For RbI (CsCl type), find the biaxial strain in the (001) plane at which the volume per atom comes to 42.6 Å³ within 0.1 Å³. Each run is a calculation with PBEsol in GPAW. The setting must be one of -2, -1, 0, +1 and +2 %, as no other runs are possible.

Starting at -1 %, the result is 40.6 Å³. Here the value is too low. It is known that stretching a crystal usually gives it more volume, so +1 % is chosen next. The run gives 41.9 Å³. Drawing a straight line through the last two results puts the target at about +2.1 %, so +2 % is run next and gives 42.6 Å³. Since this lies within the tolerance of the target value, no further runs are needed.